Tuning BP (zinc blende) to a chosen Young's modulus by varying the share of B replaced by Al

This search asks which share of B replaced by Al gives BP (zinc blende) a Young's modulus of 252 GPa, within 10 GPa. The calculations are done with revPBE+D3 in GPAW. Runs can be done at 0, 25, 50, 75 and 100 %, but not at any setting in between or beyond.

We start at 100 % and get 119 GPa. The first run used the setting at one end of the range, and its value came out too low. That leaves only settings on one side, so the next run uses 50 %. It gives 191 GPa. Drawing a straight line through the last two points puts the target near 8 %, so we run at 0 %, the closest setting available, and get 371 GPa. A straight line through the last two runs reaches the target at about 33 %. The nearest available setting is 25 %, which gives 249 GPa. This result is close enough, so no further runs are needed.